### Which of the crystals of space group I-42d has the mean nearest-neighbour distance we need

I looked for one of 16 crystals of space group I-42d with a mean nearest-neighbour distance of 1.7354 Å within 0.0300 Å, calculating the candidates one by one with PBE in VASP. The mean atomic mass of each candidate, which was already available, is shown in the table that follows.

| candidate | mean atomic mass (u) |
|---|---|
| La2PbS4 | 88 |
| TiSn2N4 | 49 |
| Ga2BiSb | 118 |
| ZnSiSb2 | 84 |
| SiPbC2 | 65 |
| InAgS2 | 72 |
| MgSnP2 | 51 |
| ScInN2 | 47 |
| MgHfAs2 | 88 |
| KLiF2 | 21 |
| MgSnAs2 | 73 |
| LiCuH2 | 18 |
| GeSn2N4 | 52 |
| ZnBeS2 | 35 |
| ZnBeSe2 | 58 |
| GaCuS2 | 49 |

Among crystals of space group I-42d, a higher mean atomic mass usually goes with a larger mean nearest-neighbour distance, at least in earlier results. That steered which candidates I picked. ZnBeS2 was calculated first and gave a mean nearest-neighbour distance of 2.1817 Å. Too high, so I moved to a crystal with a lower mean atomic mass, namely LiCuH2 (18 u), which gave 1.7325 Å. This crystal fits the target, so no further candidates needed checking.